The question here is at which share of Ag replaced by Al the maximum zone-centre vibration frequency of TiAg3 (P6_3/mmc) reaches 287 cm⁻¹, within 8 cm⁻¹, and we answer it with r2SCAN calculations in the unnamed plane-wave code. The settings open to us are 0, 33.3, 83.3 and 100 %, and no runs are possible in between.

Starting from 83.3 %, the result is 363 cm⁻¹. Since the value is too high and one point alone gives no direction, we try 100 % next, which yields 365 cm⁻¹.

The last step went the wrong way, so the next run is on the other side, at 33.3 %. It gives 287 cm⁻¹. With that, the result sits within the tolerance of the target, and the search closes after three runs.